Which of 11 crystals of space group C2/m has an effective electron mass of 1.11 mₑ, within 0.08 mₑ? We calculate the effective electron mass for one candidate at a time with r2SCAN in GPAW.

For each candidate, the minimum direct gap is available from previous calculations and is listed below.

```
candidate  minimum direct gap (eV)
Pb2TeO5                       2.20
Zn2GeSnO6                     2.16
GaInS3                        1.34
HfTiSn2S8                     0.52
K5Br2Cl3                      5.28
HfO2                          5.79
TiO2                          3.40
HfTiPt2S8                     0.89
MgZnSiO4                      4.11
Mg2Bi2O7                      1.14
ZrO2                          5.18
```

Among crystals of space group C2/m, a larger minimum direct gap has mostly gone together with a larger effective electron mass in earlier results. This helps us decide which candidate to try.

ZrO2 goes first, with an effective electron mass of 2.30 mₑ. That is too high, so next comes a crystal with a smaller minimum direct gap: Pb2TeO5, whose minimum direct gap is 2.20 eV. It gives 0.60 mₑ. From the last two results, a straight line reaches the target at a minimum direct gap of about 3.09 eV. We take TiO2 (3.40 eV), the nearest remaining candidate, and get 2.10 mₑ. After three runs, the search stops without finding the crystal. The rule behind the search places its minimum direct gap between 2.20 eV and 3.40 eV, and no candidate left untried has a value there. The nearest we came was Pb2TeO5, with 0.60 mₑ.